For AlGa2As3 (Imm2), we search for the biaxial strain in the (001) plane that brings the density to 4.70 g/cm³. A result within 0.01 g/cm³ counts as a match. The method is GFN1-xTB, and the program is tblite 0.8.0. Only the following settings are possible for the runs: -1.5, -0.75, 0, +0.75 and +1.5 %.

We begin with a run at 0 %. It gives 4.67 g/cm³. The value so far is too low. We know that stretching a crystal usually lowers its density. So the next run used -0.75 %. It gave 4.70 g/cm³. That is close enough to the target of 4.70 g/cm³. The search stops here.